I look for a maximum zone-centre phonon frequency without LO shift of 131.02 cm⁻¹, within 20.00 cm⁻¹, among 11 crystals of space group P-3m1. The calculations are done with PET-OMat-S in UPET, one crystal at a time. Earlier calculations give me the volume per atom for each candidate, as follows.

| candidate | volume per atom (Å³) |
|---|---|
| Ti2VCN2 | 9.499 |
| Zr2InS3 | 22.263 |
| TaRuN2 | 10.446 |
| Cs2BaZrS4 | 31.579 |
| SrAg2Te2 | 29.856 |
| Sc5RuN6 | 11.153 |
| Mg2ZnN2 | 11.626 |
| InCuSn2 | 24.457 |
| Fe2TeSe | 17.660 |
| Mn3ZnTe4 | 23.517 |
| Cd3Te2Se | 27.095 |

Earlier results tell me that, for crystals of space group P-3m1, the maximum zone-centre phonon frequency without LO shift mostly goes down when the volume per atom goes up. This guides which candidate I try next. For TaRuN2, the first candidate, I find 569.60 cm⁻¹. The result is too high. The next candidate should have a larger volume per atom, so I take Cd3Te2Se, with 27.095 Å³, and obtain 124.96 cm⁻¹. That meets the target 131.02 cm⁻¹ within the tolerance, so the search ends with this crystal.